Here the task is to find which biaxial strain in the (001) plane gives TaCd3 (Cu3Au type) a strain normal to the plane of 0.846 %, within 0.100 %, and PBE calculations in CP2K do the work. What we have to work with is a fixed set of settings, namely -1, -0.5, +0.5 and +1 %.

Beginning at -1 %, the result is 1.042 %.

The value so far is too high, and since a crystal that is stretched in a plane usually gets thinner across it, the next setting to try is -0.5 %, which gives 0.530 %. Here the search ends without a setting that works. The target of 0.846 % lies between the results for -1 % and -0.5 %, which are neighbours among the available settings, but neither result is within the tolerance. The closer of the two is -1 %, with 1.042 %, and a straight line between the two results would reach the target at about -0.81 %.